Selection of a crystal with a given minimum optical phonon frequency from crystals of space group P3m1

Sought is a crystal among 12 crystals of space group P3m1 whose minimum optical phonon frequency is 78.7 cm⁻¹ (within 2.0 cm⁻¹). Candidates are calculated one after the other with PET-OMat-S, using UPET 0.3.1.

For reference, bulk modulus is listed below for all candidates, taken from calculations made earlier.

| candidate | bulk modulus (GPa) |
|---|---|
| Ti4MoAs4C | 135.25 |
| CuHgSeS | 56.44 |
| Zr2WMo3N6 | 293.40 |
| Co5Ni4Ag | 178.82 |
| In2Cu2Au | 81.56 |
| Hf4TiNbN6 | 258.12 |
| ZrHf3Nb2N6 | 253.08 |
| NiAgIr2 | 211.87 |
| Ga4In2Sb3As3 | 46.62 |
| ZrAl2W3C2 | 178.71 |
| Al6NiPt3 | 145.01 |
| TaVN | 235.38 |

Earlier results for crystals of space group P3m1 show that those with a higher bulk modulus mostly have a higher minimum optical phonon frequency. This was used to guide the choice of candidates.

A first calculation for Co5Ni4Ag yields 38.5 cm⁻¹. With the result below the target, Zr2WMo3N6 is calculated next, as its bulk modulus of 293.40 GPa is higher. This yields 81.6 cm⁻¹. Fitting a straight line to the last two results gives a bulk modulus of about 285.69 GPa. So Hf4TiNbN6 is next, at 258.12 GPa. Its result is 70.1 cm⁻¹. Search outcome: no match. According to the guiding rule and the values computed so far, the wanted crystal should have a bulk modulus in the range 258.12 GPa to 293.40 GPa. No candidate left untested falls within this range. The closest value, 81.6 cm⁻¹, was given by Zr2WMo3N6.